The goal is a Young's modulus of 158.9 GPa, within 10.0 GPa, and the candidates are 10 crystals that contain tantalum. Calculations with PET-MAD-S 1.6 in UPET 0.3.1 are done for one candidate at a time. Previous calculations provide the formation energy for all candidates, summarised here.

```
candidate,structure,formation energy (eV/atom)
Ta3Nb3Al2,Pmm2,-0.21
TaNb3Ru4,Cmmm,-0.35
TaNbP4,Cm,-0.76
ZrHfTa2Si2,Fmm2,-0.71
TaNbTl6Se8,P-43m,-0.73
Ta3NbGe2Se2,C2,-0.44
Ta2Nb2AsP3,C2,-0.97
HfTa2C3,P-3m1,-0.89
SrTa3C6,R3m,-0.02
Hf2Ta3C5,C2/m,-0.91
```

Among crystals that contain tantalum, a higher formation energy has mostly gone together with a lower Young's modulus in earlier results, and the search uses this to choose the next candidate. Starting with ZrHfTa2Si2, the calculated Young's modulus is 229.1 GPa. Since the value is too high, the next choice is Ta3NbGe2Se2, with a higher formation energy of -0.44 eV/atom. The result is 241.6 GPa. The result for Ta3NbGe2Se2 moved away from the target, against the rule of thumb, so the formation energy does not settle the matter on its own. The search continues. Since the value is too high, the next choice is Ta3Nb3Al2, with a higher formation energy of -0.21 eV/atom. The result is 158.2 GPa. The result lies within the tolerance, which makes this the crystal the search set out to find.